The question addressed here is the pressure needed for the lattice parameter a of Hf4Co7Ge6 (Im-3m) to reach 7.704 Å within 0.005 Å. It is answered by PBEsol calculations run in VASP 6.6.1. Calculations are available only at 0, 2.5, 5 and 7.5 GPa.

A first calculation at 5 GPa yields 7.677 Å.

So far the value is too low. It is known that pressure usually shortens the lattice parameters. The next run accordingly used 2.5 GPa and obtained 7.707 Å. This meets the target 7.704 Å within the tolerance, and no further run is needed.